Search for the pressure that yields a specified volume per atom in CdSnSeS (P4/mmm)

Calculations with PBE, performed in VASP 6.6.1, are used to find the pressure that brings the volume per atom of CdSnSeS (P4/mmm) to 23.89 Å³ within 0.07 Å³. Only the settings 0, 1, 2, 3 and 4 GPa could be sampled in the runs.

Starting at 0 GPa, the calculation yields 24.31 Å³. Because pressure lowers the volume per atom, and the current value is too high, the search was moved to 1 GPa. There, 23.90 Å³ was obtained. The result therefore agrees with the target of 23.89 Å³ within the tolerance, so no further runs were made. In total, two runs were required.